We search for the biaxial strain in the (001) plane that brings the mean nearest-neighbour distance of GaIn3Sb3P (Pmm2) to 2.6809 Å ± 0.0010 Å. All runs use r2SCAN+D3(BJ)-ATM in the unnamed code. Runs are possible only at 0, +0.75, +1.5 and +2.25 %.

We start at +1.5 %. The result is 2.6879 Å.
The last result is too high, and stretching a crystal usually moves its atoms apart. The next setting is +0.75 %. It yields 2.6806 Å.
This lies within the tolerance. The search stops here, after two runs.